## Biaxial strain in the (001) plane as a control on the density of Al3Ga2In3P8 (Cm)

This search looks for the biaxial strain in the (001) plane that brings the density of Al3Ga2In3P8 (Cm) to 3.72 g/cm³ within 0.01 g/cm³. All runs use r2SCAN in VASP 6.6.1. The available settings were limited to -1.5, -0.75, 0, +0.75 and +1.5 %.

With the setting at 0 %, the first result is 3.79 g/cm³.

So far the result is too high, and because stretching a crystal usually lowers its density, the search moves to +1.5 %. There the calculation gives 3.71 g/cm³. This is within the tolerance, and the search ends after two runs.